This section concerns the share of Zr replaced by Hf needed for the band gap of CaZrS3 (Pnma) to reach 0.851 eV, within a tolerance of 0.006 eV. I ran r2SCAN calculations in the unnamed plane-wave code at successive settings. All calculations start from structures that I relaxed previously with PBEsol. Calculations can be carried out only at the following settings: 0, 25, 50, 75 and 100 %.

I began at 100 % and obtained 0.872 eV.

Starting from an extreme setting gave a value that was too high. With every remaining setting on one side, 75 % was tried next, and the result was 0.840 eV. No available setting reached the target. The neighbouring settings 75 % and 100 % gave results on either side of 0.851 eV, but neither fell within the tolerance. The closer of the two was 75 %, with 0.840 eV, and a linear interpolation between them places the target at about 84 %.